## Mean nearest-neighbour distance of Al2In4As3N3 (P3m1) versus pressure: search for a target value

Target: a mean nearest-neighbour distance of 2.177 Å for Al2In4As3N3 (P3m1), within 0.002 Å. The pressure is varied, and each run is calculated with PET-MAD-S 1.6 in UPET. Calculations are available only at 0, 1.5, 3 and 6 GPa.

The first run, at 0 GPa, gives 2.213 Å. As the value is too high and pressure usually brings the atoms closer together, the next run uses 3 GPa. The result is 2.194 Å.

A straight line through the last two runs reaches the target at about 5.7 GPa. The nearest available setting, 6 GPa, gives 2.178 Å. This lies within the tolerance, and the search is complete.